The aim is to find, among 10 zinc-doped crystals that contain nitrogen, one with a substitution energy of 1.91 eV (tolerance 0.10 eV). Each candidate is calculated in turn with PBE in VASP 6.6.1.

For reference, here is the distance to the site's neighbours of every candidate, taken from earlier calculations:

```
candidate  crystal structure                      defect  mean distance to neighbours (Å)
ScGaInN3                P3m1  Zn-doped, cell of 24 atoms                            2.106
Al3PN2                  P3m1  Zn-doped, cell of 36 atoms                            2.137
GaAl3N4               Pmc2_1  Zn-doped, cell of 32 atoms                            2.027
NaLiN2O6                 R-3  Zn-doped, cell of 40 atoms                            2.151
InAlN2                    Cm  Zn-doped, cell of 36 atoms                            2.075
Al3InN4                P-43m  Zn-doped, cell of 32 atoms                            2.036
ScInN2                 P-3m1  Zn-doped, cell of 36 atoms                            2.318
YScInN3                 Imm2  Zn-doped, cell of 30 atoms                            2.412
Nb3Ga3N8                  Pm  Zn-doped, cell of 28 atoms                            2.053
YSc2InN4               I-4m2  Zn-doped, cell of 32 atoms                            2.368
```

Earlier results for zinc-doped crystals that contain nitrogen show that those with a larger distance to the site's neighbours mostly have a lower substitution energy. That guides the choice here.

Zn-doped GaAl3N4 first: 4.45 eV.

That is above target. Next is Zn-doped ScInN2, with a larger distance to the site's neighbours of 2.318 Å. Result: 0.97 eV.

The result is too low. Zn-doped Al3PN2, whose distance to the site's neighbours is 2.137 Å and so smaller, gives 1.12 eV.

Too low, so next a crystal with a smaller distance to the site's neighbours: Zn-doped Nb3Ga3N8 (2.053 Å), which gives 1.96 eV.

That is close enough to 1.91 eV to be within the tolerance, so this crystal is the one sought.